**Searching among films that contain indium for a target surface energy**

Here we search 15 films that contain indium for a surface energy of 0.80 J/m² within 0.07 J/m². We run MACE-MPA-0+D3(BJ) calculations in MACE, one candidate after the other.

The following table gives the mean nearest-neighbour distance for each candidate, as obtained in earlier calculations.

| candidate | crystal structure | film | mean nearest-neighbour distance (Å) |
|---|---|---|---|
| AlInP2(11-20) | R3m | 8.0 Å | 2.3859 |
| GaInP2(100) | Pmn2_1 | 8.0 Å | 2.3858 |
| InCdSbS(11-20) | R3m | 11.0 Å | 2.5981 |
| InSe(010) | Pnnm | 22.1 Å | 2.6881 |
| Al2In2PN3(010) | Cm | 8.8 Å | 1.9822 |
| YScIn2N4(010) | C2/m | 5.0 Å | 2.2471 |
| MgAlInO4(11-20) | R3m | 4.9 Å | 1.9120 |
| In2Ag3BiO6(010) | C2/m | 5.1 Å | 2.0953 |
| InCuO2(10-10) | R-3m | 3.8 Å | 1.9349 |
| In2PN(11-20) | P3m1 | 7.8 Å | 2.2230 |
| Sc4InN5(100) | C2/m | 18.4 Å | 2.1571 |
| In2O3(0001) | R-3c | 9.7 Å | 2.0960 |
| In5SbAs2P2(100) | I-4m2 | 6.5 Å | 2.5945 |
| In5Sb2AsP2(11-20) | R3m | 4.4 Å | 2.6040 |
| InP(110) | zinc blende | 6.3 Å | 2.5274 |

For films that contain indium, earlier results give a useful rule: the mean nearest-neighbour distance and the surface energy mostly move in opposite directions, so a larger mean nearest-neighbour distance points to a lower surface energy. We let this guide the search.

We begin with MgAlInO4(11-20), which gives 1.46 J/m². To bring the result down, we pick a crystal with a larger mean nearest-neighbour distance, namely Sc4InN5(100) at 2.1571 Å. The calculation gives 3.43 J/m². The result for Sc4InN5(100) moved away from the target, against the rule of thumb. So mean nearest-neighbour distance is not all that counts, and we carry on with the search. To bring the result down, we pick a crystal with a larger mean nearest-neighbour distance, namely InSe(010) at 2.6881 Å. The calculation gives 0.64 J/m². A linear estimate from the last two results points to a mean nearest-neighbour distance near 2.6576 Å. The closest remaining candidate is In5Sb2AsP2(11-20) (2.6040 Å), which gives 0.54 J/m². Here the rule of thumb fails: In5Sb2AsP2(11-20) takes us further from the target. The mean nearest-neighbour distance alone does not decide the result, but we continue. Since we are below the target, we move to a smaller mean nearest-neighbour distance. The candidate is InP(110) (2.5274 Å), and it gives 0.78 J/m². That is within the tolerance, so this crystal is the one we wanted.